This entry determines, by calculations with r2SCAN in VASP, the strain along [0001] under uniaxial stress that brings the mean nearest-neighbour distance of ScAlInN3 (P3m1) to 2.0104 Å within 0.0007 Å. Calculations are available at the following settings only: -2.4, -1.2, 0, +1.2 and +2.4 %.

The initial run is made at 0 % and gives 2.0118 Å. It is known that stretching a crystal usually moves its atoms apart. With the current value too high, the appropriate next setting is therefore −2.4 %, giving 2.0058 Å. The target lies between the results at −2.4 % and 0 %, so the next run is at −1.2 %, between them. It gives 2.0085 Å. Between the adjacent settings −1.2 % and 0 % the result passes through the target of 2.0104 Å, but neither value is within the tolerance. The best available is 0 %, at 2.0118 Å. By linear interpolation the target would be reached at about −0.5 %.